From a set of 10 crystals that contain phosphorus, a crystal with a minimum direct gap of 1.89 eV, allowing a deviation of 0.10 eV, is to be found. Each candidate is calculated individually in GPAW 26.7.0 at the revPBE level. The crystal structures used here had been relaxed beforehand with PBE. The following table gives the known mean atomic mass of every candidate.

```
candidate    structure  mean atomic mass (u)
Al4SbAs2P        P-42m                    51
AlB2AsP2          P3m1                    31
GaP           wurtzite                    50
BaSrMg4P4        P-3m1                    45
AlGa2P2N          Imm2                    40
AlIn3As2P2          Cm                    73
GaPSe4             I-4                    69
BaNa2MgP2O8        P-3                    28
Li2TaPO6            R3                    32
Al5InP6             Cm                    36
```

Among crystals that contain phosphorus, earlier results show that the minimum direct gap is mostly smaller where the mean atomic mass is higher. The candidates are chosen with this in mind.

The first candidate is BaSrMg4P4, for which a minimum direct gap of 1.71 eV is obtained.

A lower mean atomic mass is sought in the next candidate because the last result lies below the target. This leads to AlGa2P2N, with 40 u, which gives 0.47 eV.

Contrary to expectation, AlGa2P2N gives a value further from the target. This indicates that the mean atomic mass is not all that counts, and further candidates are considered. A lower mean atomic mass is sought in the next candidate because the last result lies below the target. This leads to BaNa2MgP2O8, with 28 u, which gives 5.51 eV.

From the last two results, a linear estimate points to a mean atomic mass of roughly 37 u. Among those left, Al5InP6 is closest with 36 u. It returns 1.96 eV.

The target is thereby met within the tolerance, and this crystal is taken as the one looked for.